We search for the biaxial strain in the (100) plane at which the mean nearest-neighbour distance of Ni2SiGe (P2_1/m) reaches 2.3196 Å within 0.0005 Å, computing each run with MACE-MPA-0 in MACE. Runs are possible only at -1.6, -0.8, 0, +0.8 and +1.6 %, and the search therefore stays within this set.

We start at 0 % and obtain 2.3126 Å. So far the value is too low. We know that stretching a crystal usually moves its atoms apart. The next run therefore uses +1.6 % and returns 2.3193 Å. This is close enough to the target of 2.3196 Å, and the protocol ends after two runs.